### Screening crystals that contain lead for a specified band gap

The search covers 12 crystals that contain lead, of which one with a band gap of 3.16 eV, to within 0.10 eV, is required. Each candidate is calculated individually with HSE06 in VASP 6.6.1. These calculations start from structures that had already been relaxed with PBEsol. The mean atomic mass of each candidate, already known, is listed in the following table.

```
candidate   structure  mean atomic mass (u)
ZnSnPbSe3        P3m1                104.70
SrTi2PbO6        Amm2                 48.65
Pb5TeS4         I-4m2                129.18
BaSrPb2O6        Imm2                 73.53
ScPb2BiO6      P4/mmm                 76.43
LaPbTe2        P4/mmm                150.33
BaTi2PbO6        I4mm                 53.63
TiPbSO2          Pmm2                 63.83
CdCu2PbTe4      I-42m                119.64
BePb3SeS3         R3m                100.72
SiPbAs2          P3m1                 96.28
HfTiPb2S6        Amm2                 83.31
```

For crystals that contain lead, earlier results suggest that a higher mean atomic mass usually accompanies a smaller band gap, and the candidates are chosen with this in mind. The search begins with SiPbAs2, whose band gap is calculated to be 0.00 eV. The result lies below the target. A candidate with a lower mean atomic mass is therefore selected, namely SrTi2PbO6, at 48.65 u, and its calculation yields 3.49 eV. On a linear estimate, the target should be met at a mean atomic mass near 53.15 u. BaTi2PbO6, with a mean atomic mass of 53.63 u, is the nearest of the remaining crystals and gives 3.14 eV. This crystal is therefore the one sought, and the search ends.